Which of 11 crystals that contain phosphorus has a minimum direct gap of 0.6 eV, to within 0.1 eV? The minimum direct gap is obtained candidate by candidate from AM05 calculations in SIESTA.

The following table gives the known mean atomic mass of every candidate.

```
candidate           mean atomic mass (u)
Ga3InAsP3 (P3m1)                    61.5
Ga3In5P8 (C2)                       64.4
In4AsP3 (P-4m2)                     78.4
YGaP2 (P-4m2)                       55.1
Rb2PNO6 (Pm)                        31.2
Ca3BiP (P-6m2)                      72.0
RbMg4As2P (P4/mmm)                  45.4
GaP (wurtzite)                      50.3
Li2BiPO6 (R3)                       35.0
Al2GaInP4 (P-4m2)                   45.3
Al3GaP4 (Cm)                        34.3
```

In earlier work on crystals that contain phosphorus, crystals with a higher mean atomic mass were mostly found to have a smaller minimum direct gap. The search uses this tendency to select candidates. For the first candidate, Li2BiPO6, the calculation gives 1.2 eV. A result above the target calls for a crystal with a higher mean atomic mass. The next candidate, RbMg4As2P (45.4 u), gives 1.4 eV. The result for RbMg4As2P moved away from the target, contrary to the rule of thumb, so the mean atomic mass does not determine the outcome alone. The search continues. As the result exceeds the target, the next candidate has a higher mean atomic mass. This is Ga3InAsP3, at 61.5 u, which gives 0.8 eV. Joining the two latest results by a straight line gives a mean atomic mass of roughly 66.9 u for the target. Among those left, Ga3In5P8 (64.4 u) is nearest, and its result is 0.6 eV. With its result inside the tolerance, this crystal is the one sought, and no further candidates are examined.